**Pressure needed for a chosen lattice parameter a in SnSb (P6/mmm)**

For SnSb (P6/mmm), I need the pressure that brings the lattice parameter a to 3.2026 Å, within 0.0040 Å. The runs use LDA in CP2K. The available settings are 0, 1.5, 3 and 6 GPa, and nothing in between.

I start at 6 GPa. It gives 3.1189 Å.

Current result: too low. Because pressure usually shortens the lattice parameters, the next setting is 1.5 GPa. It gives 3.1793 Å.

A linear estimate gives about −0.2 GPa. I take 0 GPa, the nearest setting, and get 3.2039 Å.

That meets the target of 3.2026 Å, and I end the search.